The uniaxial stress of Si5Ge (P3m1) is to be brought to −1.93 GPa, within 0.30 GPa, by choosing the strain along [0001] under uniaxial stress. The calculations use UPET 0.3.1 with PET-OMAD-S. Calculations can be done at -2, -1, +1 and +2 % and at no other setting.

The first run, at +1 %, gives 1.51 GPa. It is known that more stretching needs more tensile stress. With the current value too high, the search continues at −2 %, which yields −2.88 GPa. The last two runs, joined by a straight line, point to about −1.4 %. At −1 %, the nearest setting available, the result is −1.42 GPa. Both −2 % and −1 % miss −1.93 GPa, although the target lies between their results and no setting exists between them. The best available choice is −1 %, which gives −1.42 GPa. A linear estimate puts the crossing near −1.3 %.

The runs discussed so far appear in the table below, in chronological order.

```
strain (%)  uniaxial stress (GPa)
1                            1.51
−2                          −2.88
−1                          −1.42
```